# Finding the biaxial strain in the (111) plane that gives AlN (rock salt) a chosen maximum zone-centre phonon frequency without LO shift

In this example we want to find the biaxial strain in the (111) plane at which the maximum zone-centre phonon frequency without LO shift of AlN (rock salt) comes to 443.0 cm⁻¹, within 4.0 cm⁻¹. We answer this with calculations using PBEsol in VASP. Only -2, -1, 0, +1 and +2 % are available as settings for the runs, and any answer must be chosen from among them.

The first run is made at 0 % and gives a value of 466.3 cm⁻¹.

This is too high, but from a single run we cannot yet tell which way to go, so we make a second run at +1 %. It gives 445.0 cm⁻¹.

This is close enough to 443.0 cm⁻¹ to count as a match, so no further runs are needed. In total we made two runs.